I looked for an effective hole mass of 1.278 mₑ, within 0.050 mₑ, among 14 crystals of three elements. Each candidate was calculated in turn, using PBE+D3 in GPAW. The structures were relaxed first, with PBE+D3(BJ). These calculations used them as they were. Here is the band gap of each candidate from earlier calculations.

```
candidate  structure  band gap (eV)
Sn3Se5S           R3            0.5
CdHgI4         P-4m2            1.5
LiAsBr4         C2/m            1.9
Zn2PI            R3m            0.8
CdSnS2           R3m            0.6
MgSn5O6         P4mm            0.5
CdHgCl4         C2/m            2.4
B6PN5          P-6m2            0.5
Ga2TeSe         P3m1            0.3
In6Se5S           Cm            0.4
Ga4TeSe3        P3m1            0.5
Ga2SbBr           Cm            0.6
Ag3AuI4         P3m1            1.0
Al6PN5         P-6m2            1.2
```

Earlier results for crystals of three elements show that those with a larger band gap mostly have a larger effective hole mass. I used that to pick the next candidate. The first run was for CdSnS2. It gave an effective hole mass of 0.420 mₑ. That is too low, so I picked a crystal with a larger band gap: CdHgI4, at 1.5 eV. It gave 0.561 mₑ. Too low. Next was CdHgCl4, with a larger band gap of 2.4 eV. The result was 1.274 mₑ. This one fits, so I stopped here.